**Searching films that contain oxygen for a target electron affinity**

The question is which of 13 films that contain oxygen has an electron affinity of 2.48 eV, within 0.07 eV. The electron affinity is calculated with PBEsol+D3 in SIESTA 5.4.2, one candidate at a time. The crystal structures were relaxed with PBE before these calculations. For reference, the table gives the band gap of all candidates. The numbers are from earlier calculations.

| candidate | crystal structure | film | band gap (eV) |
|---|---|---|---|
| Mg2SnO4(100) | Pbam | 10.4 Å | 1.65 |
| ZnCdO2(11-20) | R3m | 5.1 Å | 1.17 |
| Al2O3(001) | C2/m | 16.5 Å | 2.71 |
| Zn3CdO4(11-20) | P3m1 | 5.0 Å | 1.46 |
| Zn2CdO3(11-20) | P3m1 | 5.1 Å | 1.33 |
| ZnO(10-10) | wurtzite | 11.4 Å | 1.08 |
| LaAlO3(100) | I4/mcm | 10.8 Å | 3.66 |
| Cd2SiO4(010) | Pbam | 4.9 Å | 0.37 |
| AlGaO3(11-20) | R3c | 4.9 Å | 1.88 |
| Mg2ZnCdO4(11-20) | P3m1 | 8.4 Å | 1.47 |
| MgZnO2(11-20) | P3m1 | 4.9 Å | 2.25 |
| InCuO2(11-20) | P6_3/mmc | 6.7 Å | 0.30 |
| GeSnO4(001) | I4_1/a | 5.5 Å | 1.15 |

The choice of candidate relies on earlier results for films that contain oxygen. In those results, the electron affinity is mostly smaller where the band gap is larger.

First, Mg2ZnCdO4(11-20) is calculated. It gives 3.94 eV. The value is too high. The next crystal, Al2O3(001), has a larger band gap of 2.71 eV. The result is 3.99 eV. Al2O3(001) did not follow the tendency. Its result is further from the target. The band gap is not the whole story, and the search goes on. As the last result was too high, the search moved to a larger band gap and took LaAlO3(100) (3.66 eV), giving 2.50 eV. The result is within the tolerance of the target. This crystal is the answer, found after three runs.